## Matching a wanted maximum atomic spin moment across crystals that contain nickel

Which of 12 crystals that contain nickel has a maximum atomic spin moment of 3.201 μB, within 0.090 μB? We calculate the maximum atomic spin moment for one candidate at a time, with revPBE in FLEUR. The crystal structures come from an earlier relaxation with PBE.

The table below shows the density of states near the Fermi level for each candidate, taken from earlier calculations.

| candidate | DOS within 0.2 eV of the Fermi level (states/eV per atom) |
|---|---|
| MnCoNi2 (F-43m) | 1.393 |
| FeNiIr2 (P4/mmm) | 1.217 |
| CoNi2Ru (F-43m) | 1.372 |
| InCo2Ni (I4/mmm) | 1.318 |
| Fe2Ni3Pt3 (Cmmm) | 0.781 |
| FeCoNi2 (F-43m) | 1.125 |
| Mn3NiPdPt (Pmm2) | 0.457 |
| NiPdPt2 (Pmmm) | 1.516 |
| CoNiPt2 (Cmmm) | 1.252 |
| Ni2Pd (CdI2 type) | 1.649 |
| Fe3NiPdPt (Pmm2) | 0.586 |
| CoNiPd2 (Cmmm) | 1.422 |

We draw on earlier results for crystals that contain nickel. In these, a higher density of states near the Fermi level mostly means a smaller maximum atomic spin moment. That steers the choice.

Candidate one is FeNiIr2. The calculation gives 2.646 μB.

The value falls short. We choose FeCoNi2, whose density of states near the Fermi level of 1.125 states/eV per atom is lower. The calculation yields 2.772 μB.

The linear estimate gives a density of states near the Fermi level of about 0.812 states/eV per atom. Of the crystals left, Fe2Ni3Pt3 lies nearest, at 0.781 states/eV per atom. We get 3.168 μB.

This crystal fits the target of 3.201 μB. We end the search here.